The share of P replaced by Si that brings the lattice parameter a of AlP (NiAs type) to 3.5713 Å ± 0.0005 Å is sought, using PBEsol in the unnamed code. The available settings are limited to 0, 2.78, 4.17 and 6.25 %. No other values can be run.

At 6.25 %, the result is 3.5979 Å. The first run already used a setting at the end of the range, and its value came out too high. That leaves only the settings on one side of it, so the next run uses 4.17 %. It gives 3.5925 Å.

The step moved toward the target but fell short, so 2.78 % is next: 3.5711 Å. This is close enough to 3.5713 Å. The search is complete. The interpolated setting for exactly 3.5713 Å is about 2.79 %.